The question is which of 14 crystals that contain iodine reaches an elastic constant C13 of 21.3 GPa, with a tolerance of 1.0 GPa. PET-OMAD-S calculations in UPET test one candidate at a time.

Each candidate's mean nearest-neighbour distance is known from earlier calculations and appears in the following table.

| candidate | mean nearest-neighbour distance (Å) |
|---|---|
| SrLi4Se2I2 (P4/mmm) | 2.6786 |
| Cs2AgBiI6 (P4/mmm) | 3.1799 |
| AgAuI2 (P3m1) | 2.7713 |
| Cs2InAuI6 (P4/mmm) | 3.1269 |
| Cu2AuI3 (P3m1) | 2.5916 |
| ScSnSe2I (I-4m2) | 2.7330 |
| Mg4PI5 (P-62m) | 2.6726 |
| LuBi2IO4 (P4/mmm) | 2.4101 |
| Sr2IN (R-3m) | 2.8271 |
| AlTlPt4P3I3 (P3m1) | 2.5150 |
| BaSrAsI (R3m) | 3.2189 |
| InAgI2 (I4/mcm) | 3.0032 |
| Al2Pt4P3I3 (P3m1) | 2.4654 |
| Cs2YAgI6 (P4/mmm) | 3.1320 |

Within crystals that contain iodine, mean nearest-neighbour distance and elastic constant C13 mostly move in opposite directions in earlier results, with a larger mean nearest-neighbour distance giving a lower elastic constant C13. This guides which candidate comes next. First up is InAgI2, with a result of 17.8 GPa. Too low, so the search moves to a smaller mean nearest-neighbour distance. Sr2IN, at 2.8271 Å, gives 21.6 GPa. This crystal meets the target within the tolerance, which ends the search.